Calculations with PBEsol in the unnamed plane-wave code are used to identify which of 10 films with (010) faces has a net spin moment per atom of 0.24 μB, within 0.06 μB. The candidates are treated one at a time.

The table below gives, for each candidate, the density of states near the Fermi level from earlier calculations.

```
candidate        crystal structure                    film  DOS within 0.2 eV of the Fermi level (states/eV per atom)
Hf2V2SO7(010)                    –  13 Å, S at the surface                                                        0.5
MnFe2Ni3B6(010)                  –  9 Å, Mn at the surface                                                        0.4
GdY5(010)                     Amm2                   3.6 Å                                                        2.9
AlFeCo(010)                      –  8 Å, Al at the surface                                                        0.8
TaVO4(010)                    Cmmm                  13.3 Å                                                        0.5
CoPtGe2(010)                     –  7 Å, Co at the surface                                                        0.7
FeCoNi(010)                   Imm2                   5.3 Å                                                        1.2
VMn2CrAs4(010)                   –  12 Å, V at the surface                                                        0.9
Fe2CoNi3B3(010)                  –  8 Å, Co at the surface                                                        0.8
NbVO4(010)                  P2_1/c                   7.1 Å                                                        0.6
```

The choice is guided by earlier results for films with (010) faces, in which those with a higher density of states near the Fermi level mostly also have a larger net spin moment per atom.

1. For AlFeCo(010), the first candidate, the calculated net spin moment per atom is 1.16 μB.
2. With the value too high, MnFe2Ni3B6(010) is chosen next for its lower density of states near the Fermi level of 0.4 states/eV per atom. Its result is 0.14 μB.
3. With the value too low, Hf2V2SO7(010) is chosen next for its higher density of states near the Fermi level of 0.5 states/eV per atom. Its result is 0.17 μB.
4. Since the value is too low, a candidate with a higher density of states near the Fermi level follows, namely NbVO4(010) with 0.6 states/eV per atom. The calculation gives 0.27 μB.

For NbVO4(010), the value of 0.27 μB falls within the tolerance, which concludes the search after four runs.